This section follows a search for the pressure that brings the band gap of H4C8N (P-1) to 1.25 eV, with a tolerance of 0.01 eV, based on rVV10 runs in the unnamed code. Runs are available at 0, 0.5, 1, 1.5 and 2 GPa and at no other settings, which means the setting in question can only be one of these.

The initial run is made at 0 GPa and gives 1.36 eV. With the first run placed at an extreme setting and its result too high, the remaining choices all lay on one side of it. The search therefore continued with 0.5 GPa, and the result there was 1.31 eV.

A straight line through the last two runs reaches the target at about 1.10 GPa, so the nearest available setting, 1 GPa, is taken next and gives 1.26 eV. This satisfies the tolerance, and the search is complete.